The task: find the biaxial strain in the plane normal to [001] at which the pressure of GaN (wurtzite) comes to 10.16 GPa, within 0.90 GPa. The runs use PBE in the unnamed plane-wave code. We may pick from -3.37, -1.74, -1.22, +0.79, +0.82, +0.95, +1.53 and +3.84 %. No other setting can be run.

We start at +0.95 %. The result is -2.44 GPa. We know that stretching a crystal lowers the pressure in it. The current value is too low. This points to +0.82 % as the next setting. The result is -2.11 GPa. Next comes a linear estimate. The last two runs point to about -4.014 %. At -3.37 %, the closest setting, the result is 10.21 GPa. This is within the tolerance. The search ends.